We want to find the share of Ba replaced by Pb at which BaCuTe2 (P4/nmm) has a mean nearest-neighbour distance of 2.7617 Å, within 0.0040 Å. The runs are done with PBEsol in the unnamed plane-wave code. Keep in mind that calculations are available only at 0, 25, 50, 75 and 100 %, so the answer has to be one of these settings.

The calculation at 50 % comes out at 2.7403 Å. This is too low, and one run does not tell us which way to go. A second run at 25 % gives 2.7637 Å. This meets the target of 2.7617 Å within the tolerance, so no further runs are needed.